Searching crystals of two elements for a wanted estimated Vickers hardness

We have 8 crystals of two elements to choose from. We want one with an estimated Vickers hardness of 14.3 GPa, give or take 0.3 GPa. Each candidate is calculated in turn with RPBE in SIESTA.

First, the mean nearest-neighbour distance of every candidate. Earlier calculations give these values:

```
candidate           mean nearest-neighbour distance (Å)
GaP (wurtzite)                                   2.4160
GaAs (wurtzite)                                  2.5305
InAs (Pa-3)                                      2.6873
GaAs (Pa-3)                                      2.4897
GaN (wurtzite)                                   1.9904
GaAs (zinc blende)                               2.5373
SnC (zinc blende)                                2.2321
SiC (zinc blende)                                1.9089
```

We can lean on earlier results for crystals of two elements. In those, crystals with a larger mean nearest-neighbour distance mostly had a lower estimated Vickers hardness. The choice follows this trend. First candidate: InAs. Its estimated Vickers hardness is 3.6 GPa. Too low. The next candidate should have a smaller mean nearest-neighbour distance. We choose SnC, whose mean nearest-neighbour distance is 2.2321 Å, and get 12.1 GPa. We are below the target. So we look for a smaller mean nearest-neighbour distance. GaN, at 1.9904 Å, gives 14.2 GPa. It meets the target within the tolerance. We have found our crystal.